For Sc2Se3 (Pnma), the aim is a volume per atom of 21.23 Å³ within 0.05 Å³. The biaxial strain in the (001) plane is varied, and each setting is calculated with r2SCAN in the unnamed plane-wave code. We were able to run the calculations at 0, +1.5, +3 and +4.5 %, and at no other settings.

Starting at +1.5 %, we obtain 21.58 Å³. Because stretching a crystal usually gives it more volume, a result that is too high tells us which side of the range to try next. We therefore choose 0 % and obtain 21.25 Å³. This is within the tolerance of the target, so the search ends here.